## Search of crystals of space group Cm for a specified value of transverse speed of sound

This section describes a search among 14 crystals of space group Cm for one whose transverse speed of sound equals 1.77 km/s, within 0.10 km/s. Each candidate is calculated individually with PBEsol in VASP. The following table gives the volume per atom of each candidate, taken from previous calculations.

| candidate | volume per atom (Å³) |
|---|---|
| AlGaInAs3 | 24.46 |
| Cd4Te3S | 31.68 |
| Be3CdTe4 | 24.94 |
| Al3GaIn2As3P3 | 23.18 |
| Cd4TeS3 | 26.96 |
| Na2ZnSnSe3S | 24.80 |
| YAl2GaN4 | 12.43 |
| Ga3AlN4 | 11.14 |
| Al5Sb2As2P | 24.74 |
| AlGa2As2P | 21.87 |
| MgZn2CdTe4 | 30.83 |
| B4P3N | 10.11 |
| Ga2Se2S | 23.27 |
| Mg2TeS | 27.37 |

Among crystals of space group Cm, a larger volume per atom has mostly been found together with a lower transverse speed of sound in earlier results, and the search is directed accordingly.

For Ga3AlN4, the first crystal considered, the calculation gives 4.50 km/s. As the result is too high, a candidate with a larger volume per atom is taken next. For Al3GaIn2As3P3 (23.18 Å³), the calculation gives 3.03 km/s. Since the result exceeds the target, the next candidate should have a larger volume per atom. Mg2TeS, at 27.37 Å³, is selected and yields 2.03 km/s. This is too high, so a crystal with a larger volume per atom is chosen next: MgZn2CdTe4, with a volume per atom of 30.83 Å³. It gives 1.81 km/s. This crystal is therefore the one sought, and the search ends after four runs.